### Selecting one of the crystals of space group I4/mmm by its band gap

Target: a band gap of 3.85 eV, within 0.04 eV. Candidates: 13 crystals of space group I4/mmm. Each is calculated with r2SCAN+D3(BJ) in the unnamed plane-wave code, one at a time.

Earlier calculations provide the formation energy for all candidates. They are listed here.

| candidate | formation energy (eV/atom) |
|---|---|
| Ba2HfO4 | -3.47 |
| InAu3Sb2 | -0.09 |
| YSc2GaN4 | -1.59 |
| HfMo3N4 | -0.63 |
| V2In | -0.02 |
| YSc2InN4 | -1.57 |
| WGe2 | 0.07 |
| Sc3In2N5 | -1.34 |
| Ba2HfSe4 | -2.05 |
| Cu2AgAu | 0.01 |
| V2Ga | -0.26 |
| YSc2AlN4 | -1.84 |
| Au5HBr4 | -0.02 |

For crystals of space group I4/mmm, a higher formation energy mostly goes with a smaller band gap. The choice of candidate follows this.

A first calculation on V2Ga gives 0.00 eV. To bring the value up, a crystal with a lower formation energy is chosen. This is Ba2HfO4 (-3.47 eV/atom), which gives 3.83 eV. This crystal matches the target. No further candidates are needed.